The volume per atom of Cu2HgGeS4 (I-42m) should come to 19.646 Å³, within 0.030 Å³. The question is which biaxial strain in the (110) plane achieves this, and r2SCAN calculations in the unnamed code settle it. The calculations could be run only at -3, -2, -1 and 0 %.

The first run, at −3 %, gives 19.195 Å³. So far the value is too low. Physics tells us that stretching a crystal usually gives it more volume. That points the search toward −1 %. The run there gives 19.655 Å³. This meets the target closely enough, and the search ends.